Using HSE06@PBE in GPAW, the thickness of a film with (100) faces is varied until the electron affinity of Al2O3 (C2/m) lies within 0.008 eV of 1.823 eV. Relaxation of the crystal structures had been done beforehand with LDA. Only the settings 5.7, 11.4, 17 and 22.7 Å were available for the runs.

The first run, at 5.7 Å, gives 2.085 eV. Starting at the edge of the range produced a result that was too high. The search therefore continues on the one remaining side with 11.4 Å, for which the calculation gives 1.880 eV.

Further along in the same direction, the run at 22.7 Å gives 1.804 eV. Since the results at 11.4 Å and 22.7 Å bracket the target, 17 Å is tried next and gives 1.824 eV. Here the target of 1.823 eV is met within the tolerance, after four runs in total.